**Finding the biaxial strain in the (10-10) plane that gives GeSn2Se3 (P-3m1) a chosen strain normal to the plane**

Our target is a strain normal to the plane of 3.2 % for GeSn2Se3 (P-3m1), with a tolerance of 0.3 %. The setting we vary is the biaxial strain in the (10-10) plane, and each run uses PBEsol in VASP. Only the settings -3, -1.5, +1.5 and +3 % can be used for runs.

We start at +3 % and obtain −3.0 %. The next run uses −1.5 %. It was chosen because the value so far is too low and because a crystal that is stretched in a plane usually gets thinner across it. The result is 1.3 %. Fitting a straight line to the last two runs places the target at about −3.5 %. We take −3 %, the nearest available setting, which yields 3.1 %. This meets the target within the tolerance, and the search is complete after three runs.